# Selecting crystals of space group P-4m2 that contain nitrogen by estimated Vickers hardness

Which of 13 crystals of space group P-4m2 that contain nitrogen has an estimated Vickers hardness of 7.2 GPa, within 0.9 GPa? The estimated Vickers hardness is calculated with PBEsol in VASP, one candidate at a time. Known formation energy of the candidates, from earlier calculations:

```
candidate	formation energy (eV/atom)
GaIn3N4	-0.1355
Al2PN	-0.7606
GaBN2	-0.6773
GaAlN2	-1.0580
B2PN	-0.3813
Al2Ga3InN6	-0.7823
GaAl3N4	-1.2770
Ga2PN	-0.2775
GaInN2	-0.2736
InAlN2	-0.7049
Ga3InN4	-0.4370
In4Sb3N	0.1540
In2PN	0.0322
```

The candidates are crystals of space group P-4m2 that contain nitrogen. Earlier results for crystals of space group P-4m2 that contain nitrogen indicate that a higher formation energy mostly comes with a lower estimated Vickers hardness, and this guides which candidate is tried.

Ga3InN4 comes first and gives 13.2 GPa. This is too high, so a crystal with a higher formation energy is next: GaIn3N4, with -0.1355 eV/atom. It gives 9.3 GPa. A linear estimate through the last two points gives a formation energy of about 0.0268 eV/atom, so In2PN, at 0.0322 eV/atom, is next. It yields 5.4 GPa. Search result: none. The expected formation energy lies between -0.1355 eV/atom and 0.0322 eV/atom, according to the search rule and the values computed so far. None of the untried candidates has a formation energy in this range. The closest value, 5.4 GPa, belongs to In2PN.